Tuning the formation energy of Ga2S3 (Cc) by share of Ga replaced by In

Calculations with HSE06 in VASP are used to determine the share of Ga replaced by In at which Ga2S3 (Cc) has a formation energy of -0.6578 eV/atom, within 0.0040 eV/atom. Calculations are available only at 0, 25, 50, 75 and 100 %, so the question can be answered only for these settings.

The first run, at 100 %, gives -0.6498 eV/atom. Because the opening run at the extreme end of the range already produced a value above the target, the search could move in one direction only. At 50 % the result was -0.7014 eV/atom. The runs at 50 % and 100 % fall on either side of the target. A run at 75 %, between them, gives -0.6694 eV/atom. The target -0.6578 eV/atom falls between the results for 75 % and 100 %, which are adjacent settings. Both miss the tolerance. Closest: 100 %, at -0.6498 eV/atom. A straight line between the two results crosses the target near 90 %.